For BaSrHf2O6 (Pmm2), I searched for the strain along [001] under uniaxial stress that gives a density of 7.568 g/cm³ within 0.007 g/cm³, using PBE in the unnamed plane-wave code. Only 0, +1.2, +2.4 and +3.6 % can be run, and nothing in between.

A first run at 0 % yields 7.714 g/cm³. The last value is too high, and stretching a crystal usually lowers its density. The next setting is therefore +1.2 %, with a result of 7.667 g/cm³. Fitting a line through the last two results puts the target near +3.7 %. I ran the nearest setting, +3.6 %: 7.570 g/cm³. That is close enough to 7.568 g/cm³ to be within the tolerance, so no further runs are needed.